For Ca2ZnN2 (I4/mmm), we look for the biaxial strain in the (001) plane at which the lattice thermal conductivity at 300 K equals 7.7 W/(m K) within 0.2 W/(m K). Each run uses PET-MAD-S 1.6 in UPET. The calculations cover only the settings -0.8, 0, +0.8 and +1.6 %.

At 0 %, the starting point, the calculation yields 10.0 W/(m K). This value is too high, and one run does not tell us which way to go, so we add a second run at −0.8 %. It gives 11.4 W/(m K). A straight line through the last two runs reaches the target at about +1.31 %. The nearest available setting is +1.6 %, and it gives 7.6 W/(m K). This lies within the tolerance, and the search ends after three runs.